At which pressure does the median optical transition energy of Bi2TeO6 (Cmce) reach 6.798 eV, within 0.020 eV? I answer this with PBEsol calculations in VASP 6.6.1. I could only run the calculations at 0, 3, 6 and 9 GPa.

My first run is at 0 GPa and yields 6.431 eV. The first run uses the setting at one end of the range and gives a value that is too low. Only settings on one side remain, so 6 GPa comes next. It gives 6.691 eV. From a straight line through the last two points, the target should lie at about 8.5 GPa. The closest setting I can use is 9 GPa, and it gives 6.792 eV. That is close enough to the target of 6.798 eV, and the search ends here.